## Pressure needed for a chosen mean nearest-neighbour distance in V2O5 (I4/mmm)

Which pressure brings the mean nearest-neighbour distance of V2O5 (I4/mmm) to 1.74 Å within 0.01 Å? Runs with r2SCAN in VASP answer this. We can only run the calculations at 0, 2.5, 5 and 10 GPa.

First run: 0 GPa, giving 1.78 Å. The current value is too high, and pressure usually brings the atoms closer together. We therefore try 5 GPa and get 1.76 Å. A linear estimate from the last two runs points to about 10.0 GPa. We run the nearest setting, 10 GPa, and get 1.74 Å. That is close enough to 1.74 Å. The search stops after three runs.